### Finding a crystal with a given maximum zone-centre phonon frequency without LO shift among crystals with the hcp structure

This page records a search among 9 crystals with the hcp structure for a maximum zone-centre phonon frequency without LO shift of 232.7 cm⁻¹, with a tolerance of 6.0 cm⁻¹. Each candidate is calculated in turn with WC in SIESTA 5.4.2. Earlier calculations provide the volume per atom for every candidate, shown here.

| candidate | volume per atom (Å³) |
|---|---|
| Rh | 13.7 |
| Ru | 13.5 |
| Lu | 27.3 |
| Li | 20.3 |
| Zr | 22.6 |
| Ni | 10.5 |
| Sc | 23.6 |
| Co | 10.4 |
| Ti | 16.8 |

For crystals with the hcp structure, previous results suggest that the maximum zone-centre phonon frequency without LO shift is usually lower when the volume per atom is larger. This steers the search.

Starting with Li, the result is 331.5 cm⁻¹.

Too high, then, so we look for a larger volume per atom and pick Lu (27.3 Å³). The result is 129.7 cm⁻¹.

The last two results, taken on a straight line, reach the target at a volume per atom of approximately 23.7 Å³. The candidate closest to this value is Sc (23.6 Å³), for which the result is 231.8 cm⁻¹.

This is the crystal we were looking for, so the search ends here.